**How the biaxial strain in the (10-10) plane sets the band gap of Li2ICl (R-3m)**

At which biaxial strain in the (10-10) plane does the band gap of Li2ICl (R-3m) reach 3.324 eV, within 0.009 eV? We answer this with PBE calculations in FLEUR. The crystal structures had been relaxed beforehand with LDA. We can run calculations at -3.6, -2.4, -1.2 and 0 %, and at no other settings.

Our first run is at 0 % and gives 3.417 eV.

Next came -1.2 %, which gave 3.377 eV. It was chosen because the first run, made at the outermost setting, had produced a value that was too high, leaving only the settings on one side.

A linear estimate from the last two results puts the target near -2.8 %. We therefore run at -2.4 %, the closest available setting, and obtain 3.319 eV.

The result falls within the tolerance, which completes the search in three runs.